Runs with PBEsol in the unnamed code are to find the share of S replaced by I at which the lattice parameter c of Cu2ZnSnS4 (I-4) is 11.3573 Å, within 0.0300 Å. Settings other than 0, 6.25, 12.5 and 25 % cannot be run.

Beginning at 6.25 %: 10.8736 Å. The result is too low. To find the direction, a run at 12.5 % follows: 10.9808 Å.

The step went the right way but not far enough. 25 % gives 11.3374 Å. That meets the target of 11.3573 Å within tolerance after three runs. Search complete.